Finding the strain along [001] under uniaxial stress that gives AgTe2Se (I4/mmm) the wanted volume per atom

Question: at which strain along [001] under uniaxial stress does AgTe2Se (I4/mmm) reach a volume per atom of 25.605 Å³, to within 0.020 Å³? The answer comes from r2SCAN calculations run in GPAW. The available runs cover -4.5, -3, -1.5 and 0 %, and nothing in between or beyond.

We start at 0 %, which gives 25.756 Å³. So far the result is too high. We know that stretching a crystal usually gives it more volume, so the search moves to -3 %. That run gives 25.500 Å³. Going by a straight line through the last two runs, the target should be at about -1.8 %. Running at the nearest setting, -1.5 %, gives 25.599 Å³. That is within the tolerance, so the search stops here.